**Selection from crystals with the half-Heusler structure by maximum atomic spin moment**

For 12 crystals with the half-Heusler structure, the aim was to find one with a maximum atomic spin moment of 4.03 μB, within 0.10 μB. The maximum atomic spin moment was obtained one candidate at a time, with r2SCAN in VASP.

The table below gives the mean nearest-neighbour distance for each candidate, as obtained in earlier calculations.

```
candidate  mean nearest-neighbour distance (Å)
PdMoSi                                   2.556
MnAuSi                                   2.593
MnAuSn                                   2.747
MnPtSn                                   2.688
TiCuMo                                   2.595
MnPtSi                                   2.523
VNiP                                     2.349
VNiSb                                    2.542
GdNiSb                                   2.762
VWSi                                     2.549
HoPtSb                                   2.855
NiMoSi                                   2.415
```

For crystals with the half-Heusler structure, a larger mean nearest-neighbour distance has been found in earlier results to go mostly with a larger maximum atomic spin moment. The choice was guided by this.

A value of 1.52 μB was obtained for VWSi, the first candidate. Too low, so the search moved to a larger mean nearest-neighbour distance, choosing MnAuSn at 2.747 Å. It gave 4.22 μB. Too high a result was obtained, and the next candidate, MnPtSn, was picked for its smaller mean nearest-neighbour distance of 2.688 Å. Its result is 4.08 μB. The tolerance is met, so this is the crystal that was being looked for.